Problem: at which pressure does the minimum direct gap of WO3 (Pbcn) reach 2.03 eV, to within 0.01 eV? This is answered by calculations with r2SCAN+SOC in the unnamed plane-wave code. The available settings are 0, 4, 8 and 12 GPa. Runs cannot be performed anywhere else.

Run 1 at 0 GPa: 1.84 eV.
Since the first run was already at an end of the range and came out too low, all remaining settings lie on one side. 8 GPa is next and gives 1.98 eV.
A linear estimate from the last two runs puts the target near 10.9 GPa. We take the closest setting, 12 GPa, and obtain 2.03 eV.
The result agrees with the target of 2.03 eV within the tolerance, so no further runs are needed.